Adjusting biaxial strain in the (001) plane to reach a target density in TiSi2O6 (C2)

The question is: what biaxial strain in the (001) plane brings the density of TiSi2O6 (C2) to 2.596 g/cm³, to within 0.006 g/cm³? The calculations use PBEsol in GPAW. The available settings are -2.4, -1.6, -0.8 and 0 %. Values between them cannot be run.

Starting at 0 %, the calculation gives 2.522 g/cm³. At this point the result is too low. It is known that stretching a crystal usually lowers its density. Applying this, the next setting is −1.6 %, and the run gives 2.599 g/cm³. The result meets the target of 2.596 g/cm³ within the tolerance. The search stops here.